The task is to find the pressure at which ZrSi2O6 (C222) has a lattice parameter b of 9.9938 Å, to within 0.0200 Å. Calculations with PET-OMat-S, performed in UPET 0.3.1, provide the answer. Runs are available at 0, 2, 4 and 8 GPa and at no other settings.

At 8 GPa, the calculation yields 9.5143 Å. The value obtained so far is too low. Since pressure usually shortens the lattice parameters, the next run uses 2 GPa, which gives 9.8997 Å. A straight line through the last two runs reaches the target at about 0.5 GPa. The nearest available setting is 0 GPa, which gives 9.9913 Å. Since this is within the tolerance, the search is complete.

All of the runs discussed so far are collected in the following table, in the order of execution.

```
pressure (GPa)   b (Å)
8               9.5143
2               9.8997
0               9.9913
```